Finding the biaxial strain in the (11-20) plane that gives HfW2MoN4 (P-3m1) the wanted volume per atom

Which biaxial strain in the (11-20) plane gives HfW2MoN4 (P-3m1) a volume per atom of 10.73 Å³, within 0.02 Å³? Calculations with PET-MAD-S 1.6 in UPET settle this. The workflow accepts only -1.2, 0, +1.2 and +2.4 % as settings, so the answer has to come from this list.

The first run, at 0 %, gives 10.43 Å³. So far the result is too low. We know that stretching a crystal usually gives it more volume, so the next run uses +2.4 % and gives 10.74 Å³. This meets the target of 10.73 Å³ within the tolerance, which ends the search after two runs.